Calculations with PET-MAD-S 1.6 in UPET 0.3.1 were used to determine the biaxial strain in the (0001) plane at which SiGe2Pb (P3m1) attains a mean nearest-neighbour distance of 2.4895 Å, within 0.0010 Å. Within this study, runs can be made at -1.5, -0.75, 0, +0.75 and +1.5 % and at no other setting.

The first run, at +1.5 %, gives 2.5059 Å. At this stage the result was too high. It is known that stretching a crystal usually moves its atoms apart, so +0.75 % was chosen next, giving 2.4991 Å. A straight line through the last two runs reaches the target at about -0.31 %. The nearest available setting, 0 %, gives 2.4924 Å. The last step went in the right direction but not far enough, so we continued to -0.75 %, which gives 2.4861 Å. Neither -0.75 % nor 0 %, which are neighbouring settings, gives a result within the tolerance, although the target of 2.4895 Å lies between their values. The closest result is that of 0 %, namely 2.4924 Å. A linear estimate between the two points gives about -0.35 %.